At which share of In replaced by Al does the mean nearest-neighbour distance of GaIn3AsP3 (Cm) reach 2.4702 Å, within 0.0050 Å? We answer this with r2SCAN calculations in the unnamed plane-wave code. Runs are only possible at the settings 0, 33.3, 50, 83.3 and 100 %.

The search begins at 100 %, with a result of 2.3792 Å.

83.3 % is tried next and gives 2.3890 Å. It was the only direction left, because the first run used an extreme setting and its value was too low.

Still short of the target, so we continue in the same direction to 33.3 % and get 2.4274 Å.

The last step went the right way but not far enough, so the next run is at 0 %. It gives 2.4731 Å.

With this result inside the tolerance, the search is complete.